## A crystal with a chosen minimum direct gap among crystals of space group I-42d

I looked for a crystal with a minimum direct gap of 1.117 eV, within 0.070 eV, among 10 crystals of space group I-42d, working through them one at a time with LDA in VASP. The crystal structures themselves had been relaxed beforehand with r2SCAN. I started from the known mean atomic mass of each candidate, listed in the table below.

| candidate | mean atomic mass (u) |
|---|---|
| YCuTe2 | 101.9 |
| SiO2 | 20.0 |
| LiGaSe2 | 58.7 |
| Ge2SiN4 | 32.8 |
| LiInS2 | 46.5 |
| MgSiAs2 | 50.6 |
| GaCuS2 | 49.3 |
| ZnSiP2 | 38.9 |
| ScCuTe2 | 90.9 |
| LiYS2 | 40.0 |

In earlier results for crystals of space group I-42d, the ones with a higher mean atomic mass mostly have a smaller minimum direct gap, so I picked candidates with that in mind. The search began with LiYS2, at 2.981 eV. To bring the value down, the next candidate needed a higher mean atomic mass, so I took LiGaSe2 (58.7 u), which gave 1.998 eV. Since the result was above the target, I moved to ScCuTe2, with a higher mean atomic mass of 90.9 u, and got 1.141 eV. That makes this crystal the one being looked for, and the search stops here.